We want to find the biaxial strain in its plane that brings the work function of TiVSnS6 (single layer) to 6.063 eV, within 0.006 eV. The work function is calculated with PBEsol, using CP2K 2026.2. Runs are possible at -2, -1, 0 and +2 % and at no other setting.

Starting at 0 %, the calculation gives 6.039 eV. This is too low, and one run alone does not show which way to go, so a second run is made at -2 %. It gives 5.937 eV. The direction was wrong. A run on the other side, at +2 %, gives 6.064 eV. This meets the tolerance, and no further runs are needed.